# Screening crystals of space group P3m1 for a target effective hole mass

Among 9 crystals of space group P3m1, one with an effective hole mass of 0.844 mₑ, within 0.030 mₑ, is sought. Calculations with LDA in GPAW with local orbitals are run one candidate at a time. Relaxation of the structures was done earlier, with rev-vdW-DF2.

Earlier calculations give the band gap of each candidate. The table lists these values.

| candidate | band gap (eV) |
|---|---|
| InGe2SbSe5 | 0.485 |
| SnPbSeS | 0.636 |
| HfSn2SeS5 | 0.546 |
| InGe2BiS5 | 0.677 |
| AlGe2BiS5 | 0.424 |
| Zn2SnTe3 | 0.474 |
| ZnPbNCl | 1.219 |
| W4Se7S | 0.800 |
| ZrSn2SeS5 | 0.523 |

Earlier results for crystals of space group P3m1 show a trend. Those with a larger band gap mostly have a larger effective hole mass. We use this to guide the choice.

First, InGe2SbSe5 is calculated. The result is 0.357 mₑ. This is under the target. Next is W4Se7S, with a larger band gap of 0.800 eV. The result is 1.062 mₑ. Joining the last two results by a straight line points to a band gap near 0.703 eV. InGe2BiS5 is nearest among those left, with 0.677 eV, and gives 0.824 mₑ. The value fits the target within the tolerance. The search ends after three runs.